Among 9 crystals of space group R-3m that contain bismuth, which reaches a maximum zone-centre phonon frequency without LO shift of 109.12 cm⁻¹ to within 10.00 cm⁻¹? UPET 0.3.1 calculations with PET-MAD-S 1.6, one candidate at a time, will tell.

The table gives the known mean atomic mass of every candidate.

| candidate | mean atomic mass (u) |
|---|---|
| CaZrPd4Bi2 | 121.87 |
| NaBiSe2 | 97.48 |
| KBiO2 | 70.02 |
| Bi4TeSe3 | 150.05 |
| CuBiBr4 | 98.69 |
| Mg4GaBi | 62.65 |
| GaInBi2 | 150.63 |
| Zn6AlBi | 78.53 |
| GaBiN2 | 76.68 |

Among crystals of space group R-3m that contain bismuth, a higher mean atomic mass has mostly gone with a lower maximum zone-centre phonon frequency without LO shift in earlier results, and the search uses this.

CaZrPd4Bi2 comes first and gives 182.11 cm⁻¹. Too high, so next comes a crystal with a higher mean atomic mass: Bi4TeSe3, at 150.05 u. It gives 133.25 cm⁻¹. Since that is too high, GaInBi2, with a higher mean atomic mass of 150.63 u, is next. Result: 104.12 cm⁻¹. The crystal fits the target 109.12 cm⁻¹. The search is finished.